This section looks for one among 9 films with (010) faces with an ionisation energy of 5.07 eV, within 0.07 eV. Candidates are calculated one at a time with HSE06 in VASP. These calculations start from structures relaxed with PBEsol. Below, the band gap of each candidate is given. All values stem from earlier calculations.

```
candidate,crystal structure,film,band gap (eV)
GaIn2As3(010),Imm2,12.6 Å,1.23
Al2BAs3(010),–,"11 Å, As at the surface",1.21
Al4SbAs2P(010),Cm,10.2 Å,1.28
CrF2(010),P2_1/c,11.6 Å,1.55
Pb3TeSe2(010),P2_1/m,8.8 Å,1.45
GeSnTe2(010),Cm,4.3 Å,0.89
Mg4TeSe3(010),Cm,10.7 Å,3.35
SiO2(010),Pna2_1,10.6 Å,5.49
Al5InAs6(010),Cm,18.3 Å,1.55
```

The choice is guided by earlier results. For films with (010) faces, those with a larger band gap mostly show a higher ionisation energy. The first candidate is SiO2(010). Its ionisation energy comes out as 9.23 eV. Since this is too high, Al2BAs3(010) is chosen next. Its band gap, 1.21 eV, is smaller. It gives 5.05 eV. That matches the target. No further crystal needs to be checked.